**Computational screening of crystals of space group Pm by maximum zone-centre phonon frequency without LO shift**

Using MACE with MACE-MPA-0, maximum zone-centre phonon frequency without LO shift is calculated candidate by candidate to find which of 10 crystals of space group Pm reaches 508.56 cm⁻¹ within 20.00 cm⁻¹. For each candidate, the mean nearest-neighbour distance from earlier calculations is shown below.

| candidate | mean nearest-neighbour distance (Å) |
|---|---|
| Si5SnC6 | 1.91 |
| Co3NiGe2 | 2.38 |
| Ru2W2Si7Ge | 2.55 |
| W2Mo2Si5Ge3 | 2.61 |
| ZnCdGe2O4 | 2.04 |
| Hf3Ge3N8 | 1.92 |
| Al10Ni3PtRh | 2.48 |
| Cd4Te2SeS | 2.68 |
| Sc2AlGaCd2O8 | 2.01 |
| NaAgH2O2 | 1.47 |

Among crystals of space group Pm, a larger mean nearest-neighbour distance has mostly gone with a lower maximum zone-centre phonon frequency without LO shift in earlier results. The choice of candidates follows this trend.

The calculation for Hf3Ge3N8 comes first and returns 745.57 cm⁻¹. A larger mean nearest-neighbour distance is needed, and Sc2AlGaCd2O8 (2.01 Å) is calculated next, returning 639.32 cm⁻¹. A straight line through the last two results puts the target at a mean nearest-neighbour distance of about 2.12 Å. Closest among those left is ZnCdGe2O4 (2.04 Å), which gives 500.14 cm⁻¹. With a result of 500.14 cm⁻¹, ZnCdGe2O4 reaches the target of 508.56 cm⁻¹ in three runs.